The density of SrTiO3 (cubic perovskite) should reach 5.140 g/cm³ within 0.008 g/cm³. The strain along [111] under uniaxial stress is varied to find the point. Method: r2SCAN, program: VASP. Calculations can be done for -4.5, -3, -1.5 and 0 % and for no other settings.

Starting point: 0 %. Result: 5.080 g/cm³. Current value: too low. Since stretching a crystal usually lowers its density, the search moves toward -1.5 %. The run at -1.5 % gives 5.121 g/cm³.

Right direction, too short a step. Next: -3 %. Result: 5.161 g/cm³. No setting reaches the target of 5.140 g/cm³. The neighbouring settings -3 % and -1.5 % give results on either side of it. Neither result is within the tolerance. The closer one is -1.5 %, with 5.121 g/cm³. A straight line between the two results reaches the target at about -2.2 %.